## Finding the biaxial strain in the (100) plane that gives Si3Sn2 (Imm2) the wanted density

For Si3Sn2 (Imm2), we search for the biaxial strain in the (100) plane that gives a density of 4.32 g/cm³ within 0.01 g/cm³, calculating each setting with LDA in SIESTA. Keep in mind that calculations are available only at -1, -0.5, 0, +0.5 and +1 %, so the answer has to be one of these settings.

Starting at 0 %, we find 4.27 g/cm³. So far the result is too low. Recall that stretching a crystal usually lowers its density. Following that, we try −1 % next and obtain 4.33 g/cm³. The target is met within the tolerance, and the search is complete. An interpolation between the calculated points puts the exact value of 4.32 g/cm³ at roughly −0.833 %.